# Target electronic permittivity of AlBO3 (R-3c): determination of the biaxial strain in the (0001) plane

Target: an electronic permittivity of 3.305 for AlBO3 (R-3c), within 0.004, set by biaxial strain in the (0001) plane. Runs use PBEsol in VASP. The choice of setting is restricted to -3, -1.5, 0, +1.5 and +3 %.

First run: 0 %, with 3.250. The value is too low. With only one run, the direction is unknown, so +3 % is tried next and gives 3.303. The target 3.305 is met within the tolerance, which ends the search after two runs.